Which of these 11 crystals of space group Pmm2 has a Fermi velocity of 3.80 ×10⁵ m/s, within 0.07 ×10⁵ m/s? We find out by calculating Fermi velocity for one candidate after another with LDA in FLEUR. For the structures, we started from ones relaxed with r2SCAN.

We already have the mean atomic mass for every candidate, listed below.

\begin{tabular}{lr}
\hline
candidate & mean atomic mass (u) \\
\hline
CoPtW2 & 155 \\
CuRu3 & 92 \\
TaMoN2 & 76 \\
Ag3Sb & 111 \\
TiNbN2 & 42 \\
TaNbCN & 75 \\
VMoN2 & 44 \\
TiTaCN & 64 \\
CoRu3 & 91 \\
NiRuWMo & 110 \\
TaPtIrW & 188 \\
\hline
\end{tabular}

For crystals of space group Pmm2, a higher mean atomic mass has mostly gone with a higher Fermi velocity in earlier results, so that's a useful guide here.

The first candidate is TaMoN2, which gives 4.42 ×10⁵ m/s.

Since the result is above the target, we pick TiTaCN with its lower mean atomic mass of 64 u. That gives 2.64 ×10⁵ m/s.

From a straight line through the last two results, the target sits at about 72 u in mean atomic mass. Nearest of the remaining candidates is TaNbCN (75 u), which gives 3.75 ×10⁵ m/s.

That matches the target of 3.80 ×10⁵ m/s within the tolerance, so this crystal is the one we wanted.